Which of 10 crystals of 5 elements has a Young's modulus of 221.2 GPa, within 3.0 GPa? Young's modulus is calculated for one candidate at a time with PET-MAD-S 1.6 in UPET 0.3.1. Table: mean nearest-neighbour distance per candidate, from earlier calculations.

\begin{tabular}{lrr}
\hline
candidate & structure & mean nearest-neighbour distance (Å) \\
\hline
AlGaIn2SbAs3 & Amm2 & 2.55 \\
Zn4SiGeSn2N8 & P1 & 1.89 \\
Li2TaNbN2Cl2 & P-6m2 & 2.27 \\
Al2Ga2Bi2SbP & C2 & 2.53 \\
Al3GaSb2AsP & Pm & 2.48 \\
Zn3Cd3Te4SeS & Pm & 2.58 \\
NaSc2AgTeSe3 & Pmmm & 2.82 \\
Al5In2Sb4AsP2 & Cm & 2.53 \\
AlGa3Bi2SbP & Cm & 2.53 \\
Y2Nb2SeSN4 & P3m1 & 2.21 \\
\hline
\end{tabular}

For crystals of 5 elements, earlier results indicate that the Young's modulus is mostly lower where the mean nearest-neighbour distance is larger. Candidates are selected accordingly.

1. The search starts with Al3GaSb2AsP, which gives 84.8 GPa.
2. This is too low, so a crystal with a smaller mean nearest-neighbour distance is next: Zn4SiGeSn2N8, with 1.89 Å. It gives 223.0 GPa.

This crystal is the one that was looked for.